### Choosing from crystals that contain tellurium on the basis of formation energy

The task is to find, among 13 crystals that contain tellurium, one with a formation energy of -1.43 eV/atom to within 0.05 eV/atom. Candidates are calculated one by one with SCAN in VASP 6.6.1. The mean atomic mass of each candidate is already known and is listed below.

```
candidate    structure  mean atomic mass (u)
PbTe         NiAs type                167.40
Zn2TeSe            R3m                 84.33
Pb8TeSeS6         R-3m                128.53
BaAl2Te4          I422                100.24
HgTe       zinc blende                164.09
ZnPbTe2          P-4m2                131.94
Sn4PbTe5        I4/mmm                132.00
TiTe           WC type                 87.73
Pb2TeS            P3m1                143.51
Cd4Te3S          Pm-3m                108.06
Ge3Te2Se          C2/m                 92.01
Sr4TeS3          Pm-3m                 71.78
YTe            WC type                108.25
```

Earlier results for crystals that contain tellurium show that those with a higher mean atomic mass mostly have a higher formation energy. This guides the choice of candidate. The first candidate is Sr4TeS3, with a formation energy of -2.26 eV/atom. With the result below the target, YTe follows, having a mean atomic mass of 108.25 u, which is higher. Its result is -1.44 eV/atom. This crystal meets the target within the tolerance and is the one sought, found after two runs.